Task: find the biaxial strain in the (10-10) plane at which the volume per atom of SiGe (P-6m2) reaches 21.315 Å³, within 0.050 Å³. Calculations use HSE06 in VASP. The calculations cover -1.5, -0.75, 0, +0.75 and +1.5 %. No other settings are available.

Start at -0.75 %. Result: 21.052 Å³. The last result was too low. The next step follows because stretching a crystal usually gives it more volume. It is +0.75 %, which gives 21.552 Å³.

By a straight line through the last two results, the target lies at about +0.04 %. Closest setting: 0 %. It gives 21.297 Å³. That meets the target of 21.315 Å³ within the tolerance. No further runs are needed.